Which of the crystals that contain antimony has the wanted minimum direct gap

The task is to find, among 11 crystals that contain antimony, one with a minimum direct gap of 0.423 eV, within 0.090 eV. Candidates are calculated one by one with PBE in Elk.

The table lists the mean atomic mass of each candidate, which is already known:

```
candidate    structure  mean atomic mass (u)
YGaSb2            P3m1                100.54
SbF3             Fm-3m                 44.69
Al3SbAs2         I-4m2                 58.76
AlGaSbP            R3m                 62.36
LiBeSb        P6_3/mmc                 45.90
LiSbTe2           R-3m                 95.97
BSb        zinc blende                 66.28
AlGaSbP           P3m1                 62.36
B2SbAs            P3m1                 54.58
Al4SbAs3         P-43m                 56.81
AlSb          wurtzite                 74.37
```

We rely on a trend seen in crystals that contain antimony. There, the minimum direct gap is mostly smaller when the mean atomic mass is higher. The trend applies only to crystals that contain antimony. The first candidate is AlSb. Its minimum direct gap comes out at 0.938 eV. Since the result is too high, the next choice is LiSbTe2, with a higher mean atomic mass of 95.97 u. The calculation gives 0.765 eV. Too high. Next comes YGaSb2, whose mean atomic mass is higher at 100.54 u. Its result is 0.280 eV. The range from 95.97 u to 100.54 u is where the wanted mean atomic mass should lie. That range follows from the results so far and the rule that guided the search. It contains no untried candidate. The closest result was 0.280 eV, for YGaSb2. The search ends here without a match.